### The band gap of crystals of space group R3m that contain fluorine: a search for a target value

Which of 13 crystals of space group R3m that contain fluorine has a band gap of 1.5 eV, within 0.2 eV? To find out, the band gap is calculated for one candidate at a time with PBE in VASP. Earlier calculations give the volume per atom of each candidate, and these values are listed in the table below.

```
candidate  volume per atom (Å³)
HfPbO2F2                 14.167
SrHfO2F2                 13.544
BaHfO2F2                 14.935
Hg2PF                    24.932
BaZrO2F2                 15.193
CsLaNF                   23.068
VNiF                     11.578
LuAuPF                   17.150
Hg2NF                    20.324
LuCuPF                   15.655
CdHgAsF                  26.835
LuAgPF                   17.035
LiCuBrF                  18.220
```

In earlier results for crystals of space group R3m that contain fluorine, a larger volume per atom has mostly been accompanied by a smaller band gap. We use this trend to decide which of the candidates to examine. The first candidate is BaHfO2F2, and its band gap comes out as 4.6 eV. Since the value lies above the target, we turn to a crystal with a larger volume per atom, namely CsLaNF with 23.068 Å³, and obtain 1.5 eV. This is within the tolerance around the target of 1.5 eV, so the crystal sought has been found.